The search determines the biaxial strain in the (010) plane at which the minimum direct gap of ZrMoO5 (Pm) reaches 1.50 eV to within 0.02 eV, using PBE calculations in VASP. Results are available solely for -1, -0.5, 0, +0.5 and +1 %.

Initially, at 0 %, the value is 1.27 eV. As the value is too low and the trend unknown, a second run at +1 % yields 1.49 eV. The target of 1.50 eV is thus met within the tolerance.